## Tuning the density of ZnS (P6_3mc) through the biaxial strain in the (0001) plane

Our aim is a density of 3.84 g/cm³ for ZnS (P6_3mc), within 0.01 g/cm³, by choosing the biaxial strain in the (0001) plane. We find the right setting through PBE calculations done with VASP. Only the following settings can be computed: -1.5, 0, +1.5 and +3 %.

The first run, at 0 %, gives 4.01 g/cm³. We know that stretching a crystal usually lowers its density. With the current value too high, this points to +3 % as the next setting, and the run there gives 3.84 g/cm³. With this, the target of 3.84 g/cm³ is met within the tolerance, and we stop.